## Tuning the maximum zone-centre phonon frequency without LO shift of SrTiO3 (Amm2) by strain along [100] under uniaxial stress

The maximum zone-centre phonon frequency without LO shift of SrTiO3 (Amm2) is to reach 550.22 cm⁻¹, within 0.50 cm⁻¹, by a suitable choice of strain along [100] under uniaxial stress. Calculations with PBEsol in VASP find it. Runs are possible only at -0.8, 0, +0.8 and +1.6 %.

The first run, at 0 %, gives 543.70 cm⁻¹.

One run below the target fixes no direction, so a second is made at +1.6 %, giving 540.11 cm⁻¹.

The last step went the wrong way, so the next run is at -0.8 %, on the other side. It gives 550.37 cm⁻¹.

Close enough to 550.22 cm⁻¹, within the tolerance. Done.

An interpolation between the runs gives about -0.782 % for exactly 550.22 cm⁻¹.